**Finding the strain along [001] under uniaxial stress that gives Ta2NbAl9 (Fmmm) the volume per atom we want**

This example shows how to search for the strain along [001] under uniaxial stress that brings the volume per atom of Ta2NbAl9 (Fmmm) to 15.87 Å³, within 0.01 Å³. Each run is a PBE calculation in VASP. Each calculation has to use one of the settings listed here: -0.8, 0, +0.8 and +1.6 %.

Starting at 0 %, we obtain 15.96 Å³. So far the value is too high. Since stretching a crystal usually gives it more volume, the next setting to try is −0.8 %, which gives 15.87 Å³. This is within the tolerance, so the search ends here.